Which of these 9 point defects in crystals that contain lead has a substitution energy of 1.493 eV, within 0.060 eV? We calculate the substitution energy one candidate at a time with rev-vdW-DF2 in CP2K.

Earlier calculations provide the distance to the site's neighbours for every candidate, listed in the following table.

| candidate | crystal structure | defect | mean distance to neighbours (Å) |
|---|---|---|---|
| Pb3TeSeS | P3m1 | Bi-doped, cell of 24 atoms | 3.24 |
| Pb3SeS2 | I4/mmm | I-doped, cell of 30 atoms | 3.33 |
| GePb | zinc blende | Sb-doped, cell of 32 atoms | 2.99 |
| Sn3PbTe4 | Cmmm | As-doped, cell of 32 atoms | 3.03 |
| La4Pb3 | I-43d | Ag-doped, cell of 28 atoms | 3.43 |
| Pt3Pb | Cu3Au type | Cd-doped, cell of 32 atoms | 2.87 |
| Pb2Bi2Te5 | P-3m1 | Al-doped, cell of 36 atoms | 2.66 |
| PbTe | rock salt | Cd-doped, cell of 32 atoms | 3.16 |
| PbS | rock salt | Se-doped, cell of 32 atoms | 3.08 |

For point defects in crystals that contain lead, earlier results point to a pattern: when the distance to the site's neighbours is larger, the substitution energy is mostly higher as well. We choose candidates with that in mind. Starting with As-doped Sn3PbTe4, we get 0.893 eV. Too low, which points to a larger distance to the site's neighbours. Cd-doped PbTe, at 3.16 Å, gives 0.471 eV. That run for Cd-doped PbTe moved away from the target. Distance to the site's neighbours does not settle it by itself, and we carry on. Since that is too low, we choose Ag-doped La4Pb3, with a larger distance to the site's neighbours of 3.43 Å, and obtain 1.493 eV. That matches the target 1.493 eV within the tolerance, so this is the crystal we wanted.